Using HSE06@PBE in GPAW, we will search for the biaxial strain in the (100) plane at which the minimum direct gap of Si5GeN8 (Pm) comes to 5.904 eV, allowing a deviation of 0.010 eV. One detail to keep in mind is that the crystal structures were relaxed with LDA before these calculations were made. For this question, the allowed settings are -2.25, -1.5, -0.75 and 0 %. A run at any other setting is not possible.

The first calculation, at -0.75 %, gives 6.004 eV. Too high so far. One run is not enough to tell the direction, so the next calculation is at -2.25 %, giving 6.134 eV. Using a straight line through the two latest results, the estimate is about +0.40 %. The closest setting we can use is 0 %, and it yields 5.898 eV. That is within the tolerance of the target, so the search is finished.